At which strain along [11-20] under uniaxial stress does Ba3Ag2 (R-3) have a transverse strain of -0.215 %, within 0.050 %? This is determined with PBEsol calculations in VASP. The answer must come from runs at -2, -1, +1 and +2 %, since these are the only settings that can be computed.

A first calculation at -1 % yields 0.267 %. A crystal that is stretched in one direction usually shrinks across it. As the value is too high, +2 % is the next setting to try. It gives -0.490 %. A straight-line estimate gives about +0.9 %. The nearest setting, +1 %, yields -0.250 %. The target is met within the tolerance, which ends the search.

The table below lists all runs described above, in the order in which they were made.

| strain (%) | transverse strain (%) |
|---|---|
| -1 | 0.267 |
| 2 | -0.490 |
| 1 | -0.250 |